The goal is a crystal with a mean nearest-neighbour distance of 2.817 Å, within 0.030 Å, from among 13 crystals that contain indium. Each candidate is computed separately using PET-OMat-S in UPET. For all candidates, the mean atomic mass is known in advance. The values are as follows.

```json
[
  {"candidate": "AlInBN3 (P3m1)", "mean atomic mass (u)": 32},
  {"candidate": "GaInSbN (R3m)", "mean atomic mass (u)": 80},
  {"candidate": "Al3Ga2In3P7N (Cm)", "mean atomic mass (u)": 50},
  {"candidate": "ScInN2 (Amm2)", "mean atomic mass (u)": 47},
  {"candidate": "In3Ni6CuAu2 (Pmm2)", "mean atomic mass (u)": 96},
  {"candidate": "Al2In3As3P2 (R3m)", "mean atomic mass (u)": 69},
  {"candidate": "Mn2InB2 (Cmmm)", "mean atomic mass (u)": 49},
  {"candidate": "Ga2InSbP2 (Imm2)", "mean atomic mass (u)": 73},
  {"candidate": "Sr2InPO6 (Fm-3m)", "mean atomic mass (u)": 42},
  {"candidate": "AlIn4Sb5 (Cm)", "mean atomic mass (u)": 110},
  {"candidate": "Al2GaInN4 (P-42m)", "mean atomic mass (u)": 37},
  {"candidate": "Ga3In3Sb2P4 (P3m1)", "mean atomic mass (u)": 77},
  {"candidate": "AlGa2In3Sb6 (C2)", "mean atomic mass (u)": 103}
]
```

The choice is guided by earlier results for crystals that contain indium. In these, a higher mean atomic mass mostly accompanies a larger mean nearest-neighbour distance.

For the first candidate, GaInSbN, the calculated mean nearest-neighbour distance is 2.211 Å. A value below the target calls for a higher mean atomic mass. The choice is AlIn4Sb5, whose mean atomic mass is 110 u, and its result is 2.803 Å. This crystal is the one sought, and the search ends.